## Finding the pressure that gives Ta3AlCo8 (R3m) the wanted density

Task: find the pressure at which the density of Ta3AlCo8 (R3m) reaches 12.14 g/cm³, within 0.04 g/cm³. We answer this with PET-OMat-S calculations in UPET. Only the settings 0, 5, 10 and 15 GPa can be used for the runs.

Run 1 is at 0 GPa. We get 11.61 g/cm³.

The value so far is too low. Since pressure raises the density, we move to 10 GPa. It gives 12.11 g/cm³. We are close enough to 12.14 g/cm³ now, so we stop. In total we made two runs.